Locating the strain along [001] under uniaxial stress that yields a desired band gap for Hf2GeN4 (I-42d)

The aim is a band gap of 2.806 eV (tolerance 0.008 eV) for Hf2GeN4 (I-42d), to be reached by varying the strain along [001] under uniaxial stress. Calculations use HSE06 in the unnamed code. Only the settings -2.4, -1.2, 0, +1.2 and +2.4 % are admissible for the calculations.

We start at 0 % and obtain 2.733 eV. With the result below the target and only one point available, a run at −1.2 % tests the direction. It returns 2.695 eV. A linear estimate from the last two points places the target near +2.3 %. We run the closest setting, +2.4 %, and obtain 2.806 eV. The search is complete after three runs, since this value matches the target within the tolerance.